Finding a crystal with a set shear modulus among crystals that contain silicon

The question is which of 14 crystals that contain silicon has a shear modulus of 14.37 GPa, within 3.00 GPa. The shear modulus is calculated with MACE-MPA-0 in MACE 0.3.16, one candidate at a time.

The following table gives the volume per atom of the candidates. These values come from earlier calculations.

```
candidate            volume per atom (Å³)
Ca12SiSn3O4 (Im-3m)                22.762
CrMo5Si2 (P-4m2)                   14.537
CuAuSi4Sn4 (C2)                    20.850
HfV2NiSi4 (Pm)                     13.705
Si5PbN8 (Pm)                       11.582
HfWSi (I4mm)                       16.469
Si6C5 (C2/m)                        9.685
TiNiSi4 (R-3m)                     14.776
SiGe11 (P3m1)                      23.090
TaNbSiC (Pmm2)                     14.532
ZrNiSi4 (R-3m)                     15.830
Th2SiGeO8 (I-4m2)                  14.220
CoIrSi2 (P2_1)                     12.114
Si2GeSnC (Cm)                      18.433
```

For crystals that contain silicon, earlier results link the volume per atom to the shear modulus. A larger volume per atom mostly means a lower shear modulus. Candidates are chosen accordingly.

1. First, Si5PbN8 is tried. Its shear modulus is 70.87 GPa.
2. Since the value is too high, Si2GeSnC follows. Its volume per atom of 18.433 Å³ is larger. The calculation gives 28.38 GPa.
3. By a straight line through the last two points, the target needs a volume per atom of about 20.692 Å³. Of the remaining crystals, CuAuSi4Sn4 is closest with 20.850 Å³. It yields 12.72 GPa.

This crystal is the one sought. The search ends after three runs.